# The effective electron mass across crystals that contain nickel: finding a match

In this exercise we look among 12 crystals that contain nickel for one with an effective electron mass of 0.61 mₑ, within 0.07 mₑ. The effective electron mass is calculated for one candidate at a time with PBE in SIESTA. The following table shows the band gap for each candidate, as obtained in earlier calculations.

```
candidate              band gap (eV)
NiF2 (P4_2/mnm)                  1.2
Li2NiH4 (I4/mmm)                 0.3
HfNiSi (half-Heusler)            0.7
HfNiGe (half-Heusler)            0.6
ZnNiO2 (P1)                      0.3
MgNiF4 (Cmmm)                    1.4
NiH2SeO5 (C2/c)                  1.1
MgNiO2 (Fd-3m)                   1.1
TiNiGe (half-Heusler)            0.7
Ti2Ni2SiGe (R3m)                 0.7
TiNiSi (half-Heusler)            0.8
LiNiClO6 (P312)                  1.0
```

Since earlier results for crystals that contain nickel show that those with a larger band gap mostly have a larger effective electron mass, we let the band gap guide our choice.

The calculation for Li2NiH4, our first candidate, yields 0.42 mₑ. Too low. A crystal with a larger band gap should bring us closer, so we try HfNiGe with 0.6 eV, which gives 0.65 mₑ. The search among the crystals is complete, since this one meets the target of 0.61 mₑ.